# Required strain along [0001] under uniaxial stress for a target volume per atom in Sc2AlInN4 (R-3m)

This memo tracks a search on Sc2AlInN4 (R-3m). The strain along [0001] under uniaxial stress is varied until the volume per atom is 10.763 Å³ within 0.010 Å³. All runs use PBEsol in VASP 6.6.1. The calculations cover -2, -1, 0, +1 and +2 %. No other settings are available.

We begin at 0 % and get 10.835 Å³.

The last result was too high. The next step follows because stretching a crystal usually gives it more volume. It is −1 %, which gives 10.769 Å³. That meets the target of 10.763 Å³ within the tolerance. No further runs are needed.